# Crystals that contain titanium: search for a prescribed density of states near the Fermi level

Calculations with revPBE in GPAW are carried out on 11 crystals that contain titanium, one at a time, to find one with a density of states near the Fermi level of 1.58 states/eV per atom, within 0.05 states/eV per atom. Earlier calculations provide the volume per atom for every candidate, as summarised in the following table.

```
candidate          volume per atom (Å³)
TiTa2VC2 (P3m1)                   13.23
TiTaCN (P3m1)                     10.64
TiNbC (P3m1)                      13.74
TiWC (P3m1)                       12.76
TiPd (CsCl type)                  16.32
TiNbCo4 (F-43m)                   12.70
Ti4Cu3Ir (P4/mmm)                 14.99
TiTaC2 (P4/mmm)                   10.87
TiH2 (fluorite)                    7.31
Ti2CN (P4/mmm)                    10.02
TiW2 (I4/mmm)                     16.32
```

Among crystals that contain titanium, a larger volume per atom has mostly been found together with a higher density of states near the Fermi level in earlier results, and the search is directed accordingly. The first candidate is TiTa2VC2, whose density of states near the Fermi level comes out as 0.66 states/eV per atom. This is too low, so a crystal with a larger volume per atom is chosen next: TiPd, with a volume per atom of 16.32 Å³. It gives 1.61 states/eV per atom. This is the crystal that was sought, and the search concludes here.